# Adjusting the strain along [001] under uniaxial stress to reach a target transverse strain in As2H2C9S2Cl2 (P-1)

At which strain along [001] under uniaxial stress does the transverse strain of As2H2C9S2Cl2 (P-1) come to 0.70 %, within 0.10 %? This is found out here by a series of calculations with rVV10, carried out in the unnamed plane-wave code. It should be kept in mind that runs are possible at -3, -1.5, +1.5 and +3 % and at no other settings.

The search is started at +1.5 %, where -0.67 % is obtained. So far the result is too low. It is known that a crystal that is stretched in one direction usually shrinks across it. Accordingly, -1.5 % is tried next, and 0.67 % is obtained. The difference from the target, 0.70 %, is now within the tolerance, so the search can be ended.